# Finding the pressure for a target change in volume per atom in SrCaZr2O6 (P4/mmm)

The workflow varies the pressure for SrCaZr2O6 (P4/mmm). It stops when the calculated change in volume per atom is within 0.5 % of -3.9 %. All runs use PET-OMAD-S in UPET. The available settings are limited to 5, 10, 15 and 20 GPa.

The first run is at 10 GPa. It gives -5.4 %. The value is too low. One run is not enough to know which way to go. A second run at 5 GPa provides this. It gives -2.9 %. No available setting meets the tolerance. The neighbouring settings 5 GPa and 10 GPa give results on either side of -3.9 %. Of the two, 5 GPa comes closest, with -2.9 %. Linear interpolation places the target near 7.0 GPa.